## Worked exercise: searching crystals of space group P-6 for a given volume per atom

Which of 12 crystals of space group P-6 has a volume per atom of 15.06 Å³, within 0.60 Å³? The volume per atom is calculated with PBE in Quantum ESPRESSO, one candidate at a time.

To guide the search, we use the mean atomic mass of each candidate, which is already available:

```
candidate     mean atomic mass (u)
Zr3Si3N8                     33.57
TiMoN2                       42.96
Ca3Hg3As2P                  100.31
Si3Ge3N8                     29.59
HgW6SiSe6                   128.97
HfCrN2                       64.62
TaNbP2                       83.95
Zr2Pd12Si3Ge                 89.80
Mg3Hg3As2P                   95.06
Sr3Hg3As2P                  116.16
Ba3Hg3As2P                  132.73
Sc3V3N8                      28.55
```

Earlier calculations on crystals of space group P-6 show that the volume per atom mostly increases with the mean atomic mass. This rule, which we apply only to crystals of space group P-6, guides the choice.

For the first candidate, Ca3Hg3As2P, we obtain a volume per atom of 24.35 Å³. Too high. We therefore choose TiMoN2, whose mean atomic mass is lower (42.96 u), and find 10.60 Å³. From a straight line through the last two results we estimate a mean atomic mass of 61.56 u. The nearest candidate left is HfCrN2, with 64.62 u, giving 11.02 Å³. Too low. We therefore choose Zr2Pd12Si3Ge, whose mean atomic mass is higher (89.80 u), and find 15.45 Å³. This is the crystal we were looking for, so the search ends after four runs.